# Screening crystals that contain nickel for a set value of density of states near the Fermi level

This search runs through 12 crystals that contain nickel to find a density of states near the Fermi level of 0.37 states/eV per atom, allowing 0.04 states/eV per atom. Calculations with PW91 in SIESTA 5.4.2 are done for one crystal at a time. Prior to the calculations, each structure was relaxed using PBE. Listed below is the mean atomic mass, already available, for each candidate.

```
candidate           mean atomic mass (u)
CoNi2Si6 (I4/mmm)                   38.3
Ni3Au (Fm-3m)                       93.3
TiZnNiCu (P4mm)                     58.9
Co4NiRh (Cm)                        66.2
ZnFeNiAg (Pmm2)                     71.9
Fe2Ni3Pd2Ru (Pmm2)                  75.2
Ni3Pt (Cu3Au type)                  92.8
LaNiSi (I4_1md)                     75.2
Ni3PtGe4 (Pm)                       82.7
NiRuSi4 (P4/mmm)                    45.4
MnFeNiPd (Pmmm)                     69.0
FeNiPdIr (Pmmm)                    103.3
```

The choice is guided by earlier results for crystals that contain nickel. In these, a higher mean atomic mass mostly accompanies a higher density of states near the Fermi level.

For the first candidate, FeNiPdIr, the calculated density of states near the Fermi level is 0.87 states/eV per atom. This is too high, so a crystal with a lower mean atomic mass is next: Ni3PtGe4, with 82.7 u. It gives 0.36 states/eV per atom. The search is complete. This crystal is the one that was looked for.